The task is to find the pressure at which InNi2Sb (Heusler) has a lattice parameter a of 6.302 Å. A result within 0.006 Å counts. We use MACE-MPA-0 in MACE. We can only run the calculation at a fixed set of settings. These are 0, 2, 4, 6 and 8 GPa.

Run one, at 2 GPa, gives 6.363 Å.

We are too high at the moment. Recall that pressure usually shortens the lattice parameters. This points us to 4 GPa, which gives 6.330 Å.

Fit a straight line to the last two points. The target falls at roughly 5.7 GPa. So we run at 6 GPa, the nearest setting. We get 6.301 Å.

The result lies within the tolerance. The search is over after three runs.

Below, each run appears once, in the order in which it was made.

\begin{tabular}{lr}
\hline
pressure (GPa) & a (Å) \\
\hline
2 & 6.363 \\
4 & 6.330 \\
6 & 6.301 \\
\hline
\end{tabular}